Among 11 films that contain oxygen, one with an ionisation energy of 4.65 eV (tolerance 0.20 eV) is sought. Candidates are calculated one by one using HSE06 in Quantum ESPRESSO 7.5. Structures used here come from an earlier relaxation with r2SCAN. Starting point: band gap per candidate, from earlier calculations.

| candidate | crystal structure | film | band gap (eV) |
|---|---|---|---|
| Sr2PdO3(010) | Immm | 6.0 Å | 0.5 |
| TiO2(010) | Pbca | 4.6 Å | 5.0 |
| CaMoO4(001) | I4_1/a | 8.5 Å | 4.8 |
| ZrTiO4(001) | P2_1 | 15.3 Å | 3.4 |
| SiO2(001) | rutile | 4.0 Å | 3.9 |
| BaO(001) | rock salt | 8.4 Å | 2.9 |
| Al2O3(11-20) | R3m | 9.0 Å | 5.1 |
| CaSO4(001) | Cmcm | 10.5 Å | 7.2 |
| LaVO4(110) | I4_1/amd | 7.9 Å | 4.4 |
| LiScO2(001) | P4_12_12 | 4.9 Å | 4.3 |
| LaCuSO(100) | P4/nmm | 7.9 Å | 2.8 |

For films that contain oxygen, earlier results link a larger band gap to a mostly higher ionisation energy. The next candidate is chosen on that basis.

The first candidate is LiScO2(001). Its ionisation energy comes out as 5.72 eV. The result is too high. ZrTiO4(001), with a smaller band gap (3.4 eV), follows and gives 4.69 eV. The value agrees with 4.65 eV within tolerance, which identifies this crystal as the one being searched for.